The aim of this search is to find the biaxial strain in the (001) plane at which the mean nearest-neighbour distance of HfO2 (P4_2/nmc) reaches 2.076 Å, within 0.001 Å. The question is answered with PBE calculations in GPAW 26.7.0. Only the settings -1.5, -1, -0.5 and 0 % are available for the runs.

The search begins at 0 %, where the result is 2.081 Å.
So far the value is too high. Since stretching a crystal usually moves its atoms apart, the next setting should lie on the side that corrects this, and -1 % was chosen. It gave 2.071 Å.
A straight line through the last two results reaches the target at about -0.50 %. The nearest available setting is -0.5 %, which gives 2.077 Å.
This result lies close enough to the target, so no further runs are needed.